Selecting a crystal from crystals that contain silicon by its Debye temperature

This search looks among 15 crystals that contain silicon for one whose Debye temperature is 437.9 K within 9.0 K, calculating candidates one by one with GFN1-xTB in tblite. The candidates and their known mean atomic mass are listed below.

\begin{tabular}{lrr}
\hline
candidate & structure & mean atomic mass (u) \\
\hline
Si7GeSn2 & Imm2 & 51 \\
Si3Ge2SnC2 & Cm & 47 \\
Si7Sn & I-42m & 39 \\
Si5Sn3 & Pm & 62 \\
SiSn & Imm2 & 73 \\
Si3Sn & C2/m & 51 \\
Si3Ge3SnC & P3m1 & 54 \\
SiGe & P-3m1 & 50 \\
Si9Sn2C & P3 & 42 \\
Si2GeSn5 & Cm & 90 \\
Si5Ge6Sn & C2 & 58 \\
Si4GeSn & Pmma & 51 \\
Si6Ge7Sn & R3 & 57 \\
Si4Ge5Pb & I-4m2 & 68 \\
Si9GePb2C12 & P3m1 & 37 \\
\hline
\end{tabular}

The choice of candidates was guided by earlier results for crystals that contain silicon, in which a higher mean atomic mass mostly came with a lower Debye temperature.

The first calculation, for Si9GePb2C12, yields 691.0 K. With the result too high, the search moves to Si4Ge5Pb, whose mean atomic mass of 68 u is higher, and obtains 296.8 K. A linear estimate from the last two results places the target near a mean atomic mass of 57 u, so we take Si6Ge7Sn, the closest remaining candidate at 57 u, which yields 353.1 K. From the last two results, a linear estimate suggests a mean atomic mass of about 40 u. Among the remaining crystals, Si7Sn (39 u) lies nearest and gives 440.4 K. This is the crystal that was sought, and the search ends here.